We determine the strain along [001] under uniaxial stress at which the density of SnAs (rock salt) reaches 6.63 g/cm³ within 0.01 g/cm³, using PBE calculations in VASP. Calculations are available only at the following settings: -1, 0, +1 and +2 %.

The first run, at +1 %, gives 6.53 g/cm³. The result so far is too low. Given that stretching a crystal usually lowers its density, 0 % is chosen next and yields 6.57 g/cm³. A straight line through the last two runs reaches the target at about -1.5 %. The nearest available setting, -1 %, gives 6.63 g/cm³. With this result inside the tolerance, the search concludes after three runs.

For reference, the full set of runs is tabulated below in order of execution.

```
strain (%)  density (g/cm³)
1                      6.53
0                      6.57
-1                     6.63
```